Search over share of Zr replaced by Hf for a target volume per atom in La4Zr3O12 (R-3)

At which share of Zr replaced by Hf does the volume per atom of La4Zr3O12 (R-3) come to 14.11 Å³, within 0.02 Å³? The question was answered with MACE-MPA-0 calculations carried out in MACE. Runs are available at 0, 33.3, 66.7 and 100 % and at no other settings, which means the setting in question can only be one of these.

Starting at 100 %, the calculation gives 13.78 Å³.

With the first run placed at an extreme setting and its result too low, the remaining choices all lay on one side of it. The search therefore continued with 33.3 %, and the result there was 13.98 Å³.

Continuing in the same direction, the next run at 0 % gives 14.11 Å³.

The target of 14.11 Å³ is reached at 0 %, which gives 14.11 Å³, after three runs.